The target is a phonon-limited hole mobility at 300 K normal to the strained plane of 493.2 cm²/(V s) for GaAs (zinc blende), within 30.0 cm²/(V s). To find the biaxial strain in the (001) plane that gives it, runs with PBEsol in Quantum ESPRESSO 7.5 were made. Mobilities combine HSE06 bands (VASP) with GGA electron–phonon couplings (Quantum ESPRESSO). Runs are restricted to -3, -2, -1 and 0 %, and no intermediate settings can be computed.

With the first setting, 0 %, the value is 400.4 cm²/(V s).

Because the opening run already used the outermost setting and came out too low, the search could move in one direction only. The next run used −1 %, with the result 435.8 cm²/(V s).

According to a straight line through the last two runs, about −2.6 % should meet the target. The run at −3 %, the closest setting, gives 700.8 cm²/(V s).

The target lies between the results at −3 % and −1 %, so the next run is at −2 %, between them. It gives 561.7 cm²/(V s).

Although 493.2 cm²/(V s) lies between the results for −2 % and −1 %, two neighbouring settings, neither is within the tolerance, and the search stops without a match. The nearer is −1 %, giving 435.8 cm²/(V s). Linear interpolation between them reaches the target at about −1.5 %.